**Finding the number of layers that gives SnSe2 (CdI2 type) the band gap I want**

To find the number of layers at which SnSe2 (CdI2 type) has a band gap of 0.641 eV (within 0.002 eV), I ran a series of PBE+D3(BJ) calculations with VASP. The calculations can only be done at 1, 2, 3 and 4 layers, not at values in between.

The search begins at 1 layer, which gives 0.759 eV. The first run used the setting at the very end of the range, and its result was too high, so the search continued with the settings on the only side left, beginning with 2 layers. It gave 0.647 eV. The change was in the right direction, though not enough of it, so the next run continues to 4 layers. The result is 0.555 eV. The target lies between the results at 2 layers and 4 layers, so the next run is at 3 layers, in between, and it gives 0.641 eV. This is close enough to the target of 0.641 eV, and the search ends after four runs.